At which biaxial strain in the (001) plane does the mean nearest-neighbour distance of TiSn3Se7S (Pm) reach 2.6208 Å, within 0.0009 Å? Calculations with r2SCAN+rVV10 in VASP 6.6.1 answer this. We can compute the crystal only at -2.4, -1.6, -0.8 and 0 %.

The first run, at -0.8 %, gives 2.6150 Å. The value so far is too low. Since stretching a crystal usually moves its atoms apart, the next run moves to 0 %, which gives 2.6210 Å. This one is within the tolerance, and the search finishes. An interpolation between the runs places exactly 2.6208 Å near -0.027 %.